Searching among crystals of space group I-4 for a given transverse speed of sound

To find a transverse speed of sound of 2.535 km/s, within 0.030 km/s, among 9 crystals of space group I-4, we calculate the transverse speed of sound of single candidates in turn, with PBEsol in the unnamed plane-wave code. The following table gives the mean atomic mass of all candidates, known before the search begins.

| candidate | mean atomic mass (u) |
|---|---|
| Zn2SiGeSb4 | 90 |
| SrCdSn2P4 | 70 |
| MgZnAlCuTe4 | 86 |
| Zn4BeSe5 | 67 |
| Zn4SiGeO8 | 35 |
| MgZnGe2As4 | 67 |
| MgZnCd2Te4 | 103 |
| GaPO4 | 27 |
| Al2CuAuS4 | 55 |

Among crystals of space group I-4, a higher mean atomic mass has mostly gone together with a lower transverse speed of sound in earlier results, and this guides our choice. Our first candidate, SrCdSn2P4, has a transverse speed of sound of 1.501 km/s. Since we are below the target, we choose a crystal with a lower mean atomic mass. GaPO4, at 27 u, gives 2.506 km/s. This crystal meets the requirement, which completes the search.